Matching a required maximum zone-centre phonon frequency without LO shift within crystals with the spinel structure that contain sulfur

Goal: among 9 crystals with the spinel structure that contain sulfur, find one with a maximum zone-centre phonon frequency without LO shift of 397.43 cm⁻¹ within 4.00 cm⁻¹. The maximum zone-centre phonon frequency without LO shift is computed with PBEsol in VASP for one candidate after another.

The candidates and their bulk moduli, taken from earlier calculations, are listed below.

```
candidate  bulk modulus (GPa)
La2CdS4                    59
Y2MgS4                     67
MgAl2S4                    85
ZnAl2S4                    93
Lu2ZnS4                    78
MgSc2S4                    75
Ga2CdS4                    82
In2CdS4                    72
Al2CdS4                    87
```

I picked the candidate using earlier results for crystals with the spinel structure that contain sulfur, where the maximum zone-centre phonon frequency without LO shift is mostly higher when the bulk modulus is higher.

I began with MgSc2S4. Its maximum zone-centre phonon frequency without LO shift comes out as 363.63 cm⁻¹.

The value lies below the target, which points to a higher bulk modulus. The next candidate is MgAl2S4, with 85 GPa, and it yields 422.85 cm⁻¹.

Linear estimate from the last two results: a bulk modulus of about 81 GPa. Nearest remaining candidate: Ga2CdS4, with 82 GPa. Result: 391.34 cm⁻¹.

I am closing this search without a match after three runs. To reach 397.43 cm⁻¹, the results and the search rule put the required bulk modulus between 82 GPa and 85 GPa, and I have no untried candidate in that interval. The nearest result came from Ga2CdS4, with 391.34 cm⁻¹.